# Selection by band gap from crystals of space group Imm2

Which of 13 crystals of space group Imm2 has a band gap of 2.0 eV, within 0.1 eV? Band gap is calculated for one candidate at a time with mBJ in VASP 6.6.1. Input structures: relaxed with PBEsol. Known values of mean atomic mass for all candidates:

| candidate | mean atomic mass (u) |
|---|---|
| Zn5TeSe3S | 72 |
| HfSi2SnO8 | 40 |
| Sc2GaIn2N5 | 46 |
| AlIn2AsP2 | 66 |
| Cd2HgTe2Se | 127 |
| AlGaIn2O6 | 42 |
| LaScAl2O6 | 33 |
| YScGaN3 | 41 |
| Si9Ge | 33 |
| CaHfAl2O6 | 37 |
| Ta2AlRhO8 | 52 |
| Al2GaIn2As5 | 73 |
| Sn2Pb4Bi2O13 | 81 |

The choice of the next candidate follows a trend seen in earlier results for crystals of space group Imm2: a higher mean atomic mass mostly comes with a smaller band gap.

The search starts with AlGaIn2O6, which gives 4.5 eV. This is too high, so a crystal with a higher mean atomic mass is next: Al2GaIn2As5, with 73 u. It gives 1.4 eV. A straight line through the last two results puts the target at a mean atomic mass of about 67 u. Of the candidates left, AlIn2AsP2 comes nearest, at 66 u, and it gives 2.0 eV. This crystal is the one that was looked for.